Setting the minimum optical phonon frequency of LiNbO2 (P6_3/mmc) by adjusting the biaxial strain in the (10-10) plane

Problem: at which biaxial strain in the (10-10) plane does the minimum optical phonon frequency of LiNbO2 (P6_3/mmc) reach 66.7 cm⁻¹, within 0.7 cm⁻¹? I answer this with PET-OMat-S+D3(BJ) calculations in UPET. Only the following settings can be computed: -2, -1, 0, +1 and +2 %.

Starting at -2 %, I get 73.8 cm⁻¹. Starting from the extreme setting gave a value that is too high, so I move inward to -1 %. The result is 66.6 cm⁻¹.

I am now within the tolerance of the target and stop after two runs. I estimate by interpolation between the runs that exactly 66.7 cm⁻¹ corresponds to about -1.01 %.